Search among crystals that contain indium for a target formation energy

Among 9 crystals that contain indium, a crystal is sought whose formation energy is -1.4816 eV/atom, within 0.0600 eV/atom. Each candidate is calculated in turn with PBEsol, using VASP 6.6.1. The mean atomic mass is already known for each candidate and is listed below.

| candidate | structure | mean atomic mass (u) |
|---|---|---|
| NbInS2O2 | P2_1 | 51 |
| Li4InAgGe2 | R-3m | 49 |
| InCuO2 | R-3m | 53 |
| In3PN2 | P3m1 | 67 |
| In2NiPd | P3m1 | 99 |
| AlIn3As2P2 | C2 | 73 |
| Sc5Al2InN8 | Cmm2 | 32 |
| InAg3Au2Sn2 | Pm | 134 |
| InCoAu2 | P3m1 | 142 |

Among crystals that contain indium, a higher mean atomic mass has in earlier results mostly gone with a higher formation energy. The search makes use of this. The search begins with InCoAu2. Its formation energy is calculated as 0.2031 eV/atom. Since the result is too high, Li4InAgGe2 is chosen next for its lower mean atomic mass of 49 u. The result is -0.2639 eV/atom. The value lies above the target. The next candidate has a lower mean atomic mass: Sc5Al2InN8, at 32 u, which gives -1.5281 eV/atom. This crystal is the one sought, and the search ends here.